Which of 14 crystals of space group F-43m has a transverse speed of sound of 2.83 km/s, within 0.10 km/s? The candidates are calculated one by one with SevenNet-0 in SevenNet.

The table below lists the candidates together with their mean atomic masses, which are already known.

| candidate | mean atomic mass (u) |
|---|---|
| ZnAl4CuO8 | 26 |
| LiYbRhSb | 101 |
| TaMnAlCo | 80 |
| MgIn2N2F2 | 46 |
| LaScAl4 | 49 |
| Zr6SnPbO8F12 | 44 |
| BaNaHfNbO6 | 53 |
| TiSiO4 | 23 |
| V4GaTe8 | 100 |
| MgSc4ZnO8 | 28 |
| BeWO4 | 43 |
| KNaNbSbO6 | 37 |
| BeFeCoSi | 38 |
| LiScRhSb | 69 |

Among crystals of space group F-43m, a higher mean atomic mass has mostly gone with a lower transverse speed of sound in earlier results, and the search makes use of this.

The first candidate is MgSc4ZnO8, whose transverse speed of sound comes out as 4.04 km/s. The result lies above the target. Moving to a higher mean atomic mass, the next candidate is BaNaHfNbO6, at 53 u, and it gives 3.58 km/s. A straight line through the last two results puts the target at a mean atomic mass of about 94 u. Of those left, V4GaTe8 comes nearest (100 u), and it gives 1.36 km/s. A straight line through the last two results puts the target at a mean atomic mass of about 69 u. Of the remaining candidates, LiScRhSb comes nearest (69 u), and it gives 1.69 km/s. After four runs, no crystal satisfying the criterion has been found. The results obtained and the rule that directed the search indicate a mean atomic mass in the range from 53 u to 69 u for the wanted crystal. No candidate that has not yet been tried lies in this range. The nearest value recorded is 3.58 km/s, for BaNaHfNbO6.